Matching a target ionisation energy within films with (0001) faces

We search 12 films with (0001) faces for one with an ionisation energy of 6.188 eV, within 0.100 eV, and calculate the ionisation energy with PBEsol in GPAW for one candidate at a time. A relaxation with PBE provides the crystal structures for these calculations.

The table shows the band gap of every candidate, taken from earlier calculations.

```json
[
  {"candidate": "SiSn(0001)", "crystal structure": "P-6m2", "film": "14.1 Å, H-capped", "band gap (eV)": 0.16},
  {"candidate": "Ge3N4(0001)", "crystal structure": "P6_3/m", "film": "6.2 Å", "band gap (eV)": 1.04},
  {"candidate": "In2Se3(0001)", "crystal structure": "R-3c", "film": "12.6 Å", "band gap (eV)": 0.24},
  {"candidate": "Si2SO3(0001)", "crystal structure": "–", "film": "7 Å, S at the surface", "band gap (eV)": 2.76},
  {"candidate": "SrCdPbP2(0001)", "crystal structure": "–", "film": "15 Å, Pb at the surface", "band gap (eV)": 0.33},
  {"candidate": "Al2O3(0001)", "crystal structure": "R-3c", "film": "6.6 Å", "band gap (eV)": 4.93},
  {"candidate": "In2S3(0001)", "crystal structure": "R-3c", "film": "8.9 Å", "band gap (eV)": 1.70},
  {"candidate": "SrMgCdP2(0001)", "crystal structure": "–", "film": "15 Å, Mg at the surface", "band gap (eV)": 1.02},
  {"candidate": "AlGaO3(0001)", "crystal structure": "R-3", "film": "17.9 Å", "band gap (eV)": 3.56},
  {"candidate": "MgSiO3(0001)", "crystal structure": "R-3", "film": "9.1 Å", "band gap (eV)": 4.14},
  {"candidate": "Si2SeO3(0001)", "crystal structure": "–", "film": "7 Å, Se at the surface", "band gap (eV)": 2.30},
  {"candidate": "SrZnCdP2(0001)", "crystal structure": "–", "film": "15 Å, Zn at the surface", "band gap (eV)": 0.41}
]
```

The choice follows a trend from earlier results for films with (0001) faces: where the band gap is larger, the ionisation energy is mostly higher.

First we calculate Si2SeO3(0001) and obtain 6.434 eV.

The last value lies above the target, so the next candidate needs a smaller band gap. We choose In2S3(0001) (1.70 eV), which gives 6.847 eV.

In2S3(0001) does not follow the rule of thumb: its result moves away from the target. Other factors besides band gap play a part, and we keep searching. To bring the value down, we take SrMgCdP2(0001), a crystal with a smaller band gap of 1.02 eV. The result is 3.864 eV.

A linear estimate from the last two results suggests a band gap of roughly 1.55 eV. The closest remaining candidate is Ge3N4(0001), with 1.04 eV, whose calculation yielded 6.093 eV.

The result identifies this crystal as the one sought, which completes the search.